## Biaxial strain in the (010) plane as a control on the density of La2AlSi (Amm2)

The task was to find the biaxial strain in the (010) plane that brought the density of La2AlSi (Amm2) to 5.511 g/cm³, within 0.020 g/cm³. Calculations were done with PBEsol in Quantum ESPRESSO 7.5. The available runs covered -4.5, -3, -1.5 and 0 % and no other settings.

A first run at -3 % gave 5.454 g/cm³. So far the value had been too low. As stretching a crystal usually lowers its density, the search continued at -4.5 %, where the result was 5.547 g/cm³. No available setting reached the target of 5.511 g/cm³ within the tolerance. It lay between the results for the neighbouring settings -4.5 % and -3 %, of which -4.5 % was closer at 5.547 g/cm³. Drawing a straight line between the two gave about -3.9 %.